### Band gap across crystals that contain gallium: locating a match

One candidate at a time, r2SCAN calculations in VASP give the band gap of 14 crystals that contain gallium until one reaches 3.0 eV, within 0.1 eV. Geometries were taken from PBEsol relaxations done before these calculations.

Already at hand is the mean atomic mass of every candidate:

| candidate | structure | mean atomic mass (u) |
|---|---|---|
| Ga4Sb3P | P-43m | 84.4 |
| Sc2GaN3 | Pm | 33.6 |
| AlGa2Co3 | I4/mmm | 57.2 |
| Al2Ga2Bi3As | Fmm2 | 111.9 |
| AlGaAu | P4mm | 97.9 |
| GaAl3As4 | Amm2 | 56.3 |
| MnGaCo2 | Heusler | 60.6 |
| GaInTl2Se4 | P2/m | 113.6 |
| Ga3In2P5 | R3m | 59.4 |
| AlGa3Ag4Te4Se4 | C2 | 93.4 |
| GaCuSeS | Cc | 61.1 |
| Al3GaIn2N6 | Cm | 38.7 |
| Al2GaIn3N6 | P3m1 | 46.0 |
| AlGaBi2 | R3m | 128.7 |

Among crystals that contain gallium, those with a higher mean atomic mass mostly have a smaller band gap, according to earlier results. The choice follows that.

1. To begin, AlGa2Co3 was calculated. It gives 0.0 eV.
2. To bring the value up, the next candidate has a lower mean atomic mass: Sc2GaN3 (33.6 u). It returns 2.9 eV.

That matches 3.0 eV within the tolerance, so this is the crystal.